**Selecting from crystals of space group C2/m by formation energy**

The aim is to find, among 11 crystals of space group C2/m, a crystal whose formation energy is −1.061 eV/atom within 0.050 eV/atom. Each candidate is calculated in turn with PBE in the unnamed code. The following values of mean nearest-neighbour distance for the candidates come from earlier calculations.

```
candidate   mean nearest-neighbour distance (Å)
Na6ZnAlSn                                 2.970
KLuAg8Sb4                                 2.896
AlIn6                                     3.162
Ca4VPS8                                   2.480
TlAu7O4                                   2.104
Hf3Ta9In10                                2.889
MgNiPd2O4                                 1.951
Ca4TaPS8                                  2.532
Al3Ga2                                    2.859
Ta2Nb4C3                                  2.194
Ca4NbPS8                                  2.519
```

Earlier results for crystals of space group C2/m show that those with a larger mean nearest-neighbour distance mostly have a higher formation energy, and this guides the choice. The first calculation, for Al3Ga2, gives 0.030 eV/atom. The result is too high. Next is TlAu7O4, whose mean nearest-neighbour distance is smaller at 2.104 Å, and it gives −0.030 eV/atom. Since the value is too high, MgNiPd2O4 follows, with its smaller mean nearest-neighbour distance of 1.951 Å. The result is −1.093 eV/atom. It is therefore the crystal that was sought, and no further candidates need checking.